Among 13 crystals of two elements, find one with a minimum optical phonon frequency of 47.01 cm⁻¹ (tolerance 10.00 cm⁻¹). Calculations: rSCAN in GPAW, one candidate per run.

Each candidate's mean atomic mass is known in advance:

\begin{tabular}{lrr}
\hline
candidate & structure & mean atomic mass (u) \\
\hline
Si3C5 & P-43m & 18 \\
GaAs & wurtzite & 72 \\
SiSn & Fmmm & 73 \\
SiGe & wurtzite & 50 \\
GeTe & R3m & 100 \\
SrH2 & fluorite & 30 \\
Li2Se & antifluorite & 31 \\
AlAs & wurtzite & 51 \\
Si3Ge5 & P-43m & 56 \\
InAs & wurtzite & 95 \\
SiGe & Pmma & 50 \\
SiC & wurtzite & 20 \\
Li2Te & antifluorite & 47 \\
\hline
\end{tabular}

For crystals of two elements, previous calculations show mean atomic mass and minimum optical phonon frequency mostly moving in opposite directions: a higher mean atomic mass, a lower minimum optical phonon frequency. The choice follows from that.

Starting with SiGe (wurtzite): 77.38 cm⁻¹. Too high. A higher mean atomic mass should help, so Si3Ge5 (56 u) comes next and yields 95.88 cm⁻¹. Si3Ge5 breaks the rule of thumb and moves away from the target. The mean atomic mass isn't everything. Since the value is too high, the next candidate is GaAs, whose mean atomic mass is higher (72 u). Result: 60.60 cm⁻¹. Joining the last two results by a straight line, the target falls at a mean atomic mass of about 78 u. Next is SiSn, at 73 u: 73.48 cm⁻¹. The result of SiSn moved away from the target, so the mean atomic mass is only part of the picture. Since the value is too high, the next candidate is InAs, whose mean atomic mass is higher (95 u). Result: 42.66 cm⁻¹. So this one matches 47.01 cm⁻¹, and the search ends here.